Which of 14 crystals of three elements has a volume per atom of 30.659 Å³, within 0.900 Å³? Volume per atom is calculated one candidate at a time with optB88-vdW in CP2K. The candidates, with mean atomic mass as already known:

| candidate | structure | mean atomic mass (u) |
|---|---|---|
| SrRuN2 | P4/nmm | 54 |
| AlB5N6 | Amm2 | 14 |
| GePb2C | P-4m2 | 125 |
| ZrTiSi2 | Pmmn | 49 |
| LaAlO3 | cubic perovskite | 43 |
| TiTeSe | P3m1 | 85 |
| YGa2N3 | Immm | 45 |
| ScInN2 | R-3m | 47 |
| WSn3Te8 | P-6m2 | 130 |
| TaAlO4 | P-4m2 | 45 |
| ZrNb2N3 | P-3m1 | 53 |
| Cs2HfI6 | Fm-3m | 134 |
| MoSiC2 | R3m | 37 |
| NbSnS4 | P-6m2 | 57 |

For crystals of three elements, earlier results link a higher mean atomic mass mostly to a larger volume per atom, which guides the next choice.

First candidate: ScInN2, volume per atom 12.307 Å³. That is too low, so the next candidate has a higher mean atomic mass: GePb2C, with 125 u. It gives 26.356 Å³. The value lies below the target, and a candidate with a higher mean atomic mass is taken: Cs2HfI6 (134 u), which gives 44.404 Å³. By a straight line through the last two points, the target lies near 127 u in mean atomic mass. WSn3Te8 (130 u) is nearest and gives 31.970 Å³. For the wanted crystal, the search rule and the results so far give a mean atomic mass between 125 u and 130 u. All untried candidates lie outside this range, so the search ends without a match. WSn3Te8 came closest, at 31.970 Å³.